The question was which of these 11 crystals of four elements reaches a transverse speed of sound of 2.157 km/s, give or take 0.070 km/s. I worked through them one by one with PET-OMat-S in UPET.

Here are the candidates with their mean atomic mass, which I had beforehand:

| candidate | mean atomic mass (u) |
|---|---|
| RbKCu2F6 (Fm-3m) | 37 |
| Ca3Ag3SbAs2 (P-62m) | 79 |
| ZnFeNiAg (Pmm2) | 72 |
| Sc3Al3Ga2Ru (P-62m) | 51 |
| NbAlWC (P-3m1) | 79 |
| ZrHfTi2Si8 (C222) | 49 |
| HfTiSi3Ge (C2) | 64 |
| MnInNiCu (P4/mmm) | 73 |
| BeCd2SeS2 (P3m1) | 63 |
| TaIrRuGe (P4mm) | 137 |
| Cs3RbAu7Sn2 (R3m) | 162 |

From what we already know about crystals of four elements, a lower transverse speed of sound usually comes with a higher mean atomic mass. That guided the next pick.

The first crystal I calculated was MnInNiCu, which gave 1.831 km/s. As the last result was too low, the search moved to a lower mean atomic mass and took BeCd2SeS2 (63 u), giving 2.202 km/s. That makes this the crystal I was after, matching 2.157 km/s closely enough.